**The pressure at which CoNi2WO6 (R3) reaches the density I was after**

My question here is simple: what pressure brings the density of CoNi2WO6 (R3) to 7.101 g/cm³, give or take 0.020 g/cm³? To find out, I ran PET-OMat-S calculations in UPET. I could only run the calculations at 0, 2, 4, 6 and 8 GPa, so the answer has to come from those settings.

My first run, at 0 GPa, gives 7.015 g/cm³.

So far the value was too low. It is well established that pressure raises the density, so the next setting to try was 2 GPa, and it gave 7.102 g/cm³.

This falls within the tolerance, and I stopped there.